### How I found the share of Se replaced by S for a chosen lattice parameter a in Cd4TeSe3 (Pmm2)

To find the share of Se replaced by S that brings the lattice parameter a of Cd4TeSe3 (Pmm2) to 4.367 Å (within 0.007 Å), I ran a series of PBEsol calculations in GPAW. Runs are only possible at 0, 33.3, 66.7 and 100 %, so I'll stick to those.

I started at 66.7 % and got 4.280 Å.

That is too low, and one run doesn't tell me which way to go, so I made a second run at 100 %. It gives 4.232 Å.

A linear estimate from the last two runs gives roughly 6 %, so the next run was at 0 %, the closest I can do, with 4.370 Å.

That meets the target within the tolerance, after three runs.